### A search of crystals of space group I-4m2 for a chosen mean nearest-neighbour distance

Calculations with PBE+D3(BJ) in VASP are used, one candidate at a time, to find which of 12 crystals of space group I-4m2 reaches a mean nearest-neighbour distance of 2.72 Å, allowing 0.04 Å.

Already known for all of them, the mean atomic mass is shown in the following table.

```
candidate    mean atomic mass (u)
AlPd3Bi2Cl2                 104.4
GaIn2As2N                    77.2
MgZnBiSbN4                   59.6
AlGa2Pd3I2                   92.4
GaIn2SbAs2                   95.2
AlPd3Bi2Br2                 115.5
AlPd3Bi2I2                  127.3
Si2CO2                       20.0
Au2BrCl                     127.3
Al3SbAs2                     58.8
Ge2CO2                       37.9
In3SbP2                      88.0
```

The choice is guided by earlier results for crystals of space group I-4m2, in which the mean atomic mass and the mean nearest-neighbour distance mostly rise together. Starting with Ge2CO2, the calculation gives 1.85 Å. That is too low, so a crystal with a higher mean atomic mass is chosen next: AlPd3Bi2I2, whose mean atomic mass is 127.3 u. It gives 2.83 Å. By a linear estimate from the last two results, the target corresponds to a mean atomic mass near 117.3 u. The closest remaining candidate is AlPd3Bi2Br2 (115.5 u), which yields 2.77 Å. A linear estimate through the previous two points places the target at a mean atomic mass near 105.7 u. Of the untried candidates, AlPd3Bi2Cl2 with 104.4 u lies closest and comes out at 2.70 Å. The value is close enough to the target of 2.72 Å, so the search ends with this crystal.